Searching crystals of four elements for a wanted minimum direct gap

We look for a minimum direct gap of 2.0 eV, to within 0.1 eV, among 12 crystals of four elements, calculating the candidates one by one with PBE in VASP 6.6.1.

For each candidate, the formation energy is available from previous calculations and is listed below.

```json
[
  {"candidate": "Be3HgTe2S2 (R3m)", "formation energy (eV/atom)": -0.373},
  {"candidate": "Hf2InAgO6 (I-42m)", "formation energy (eV/atom)": -2.359},
  {"candidate": "LaTiAsO6 (P312)", "formation energy (eV/atom)": -2.561},
  {"candidate": "BaZrFe2O6 (R3)", "formation energy (eV/atom)": -2.167},
  {"candidate": "Na6TeSCl2 (C2)", "formation energy (eV/atom)": -1.228},
  {"candidate": "NaLiNb2Se6 (R3)", "formation energy (eV/atom)": -0.730},
  {"candidate": "Mg2Zn2TeSe3 (Fmm2)", "formation energy (eV/atom)": -0.878},
  {"candidate": "Mg5Zn3SeS7 (P3m1)", "formation energy (eV/atom)": -1.153},
  {"candidate": "Sc3Ga3WO12 (R3)", "formation energy (eV/atom)": -2.531},
  {"candidate": "LuScAl2O6 (P4/mmm)", "formation energy (eV/atom)": -2.999},
  {"candidate": "Al2Ga3Sb2As3 (Imm2)", "formation energy (eV/atom)": -0.291},
  {"candidate": "CsRbSnCl6 (F-43m)", "formation energy (eV/atom)": -1.534}
]
```

Earlier results for crystals of four elements show that those with a higher formation energy mostly have a smaller minimum direct gap, and we use this to guide the choice.

1. Starting with BaZrFe2O6, we get 1.0 eV.
2. The value is too low. LuScAl2O6 has a lower formation energy, namely −2.999 eV/atom, so it comes next, giving 2.1 eV.

This is the crystal we were looking for, and the search ends here.